**Solution: choosing the share of Si replaced by Sb that gives Si3C (P-4m2) its wanted lattice parameter a**

Problem: at which share of Si replaced by Sb does the lattice parameter a of Si3C (P-4m2) reach 3.524 Å, within 0.005 Å? Calculations with PBE in CP2K answer this. Runs can be done only at 0, 3.33, 8.33 and 16.67 %.

To begin, 8.33 % is tried, giving 3.485 Å. Too low so far. A second run at 3.33 %, needed to see the direction, gives 3.459 Å.

By a linear estimate from the last two runs, the target lies near 15.8 %. The closest setting available, 16.67 %, gives 3.527 Å. At 16.67 % the result is 3.527 Å, which meets the target of 3.524 Å. That took three runs in all.